Which of the crystals of four elements meets a target minimum direct gap

Calculations with B3PW91 in VASP 6.6.1 search 13 crystals of four elements for a minimum direct gap of 0.93 eV, within 0.10 eV, one candidate at a time. We take the geometries from an earlier relaxation with r2SCAN.

The table below lists the mean atomic mass of each candidate, which is already known.

| candidate | structure | mean atomic mass (u) |
|---|---|---|
| In2CuAsSe2 | I-4m2 | 88 |
| Ba2SiGeN4 | I-4 | 54 |
| Sc2CuAgO4 | P-6m2 | 41 |
| SiGeSn2O8 | I-4m2 | 39 |
| ZnGaNO | Pmc2_1 | 41 |
| CdCu2SnTe4 | I-42m | 109 |
| Ti2SiGeO8 | I-4m2 | 27 |
| La4TeSO4 | Cmmm | 78 |
| ZnAlNO | Pmc2_1 | 31 |
| Mg2Cd2TeS3 | R3m | 62 |
| ZnInNO | Pmc2_1 | 53 |
| Ga2CuAgO4 | P-6m2 | 47 |
| Cu2ZnSnSe4 | I-42m | 78 |

The choice follows a trend from earlier results for crystals of four elements: those with a higher mean atomic mass mostly have a smaller minimum direct gap.

1. The search starts with Mg2Cd2TeS3, whose minimum direct gap comes out at 1.52 eV.
2. The value lies above the target, and La4TeSO4, with a higher mean atomic mass of 78 u, comes next. The calculation yields 3.81 eV.
3. Against expectation, La4TeSO4 lands further from the target. The mean atomic mass alone does not govern the result, so we keep searching. Since the value is too high, the search moves to CdCu2SnTe4, whose mean atomic mass is higher at 109 u. Its result is 0.93 eV.

This crystal fits the target of 0.93 eV, and the search concludes after three runs in total.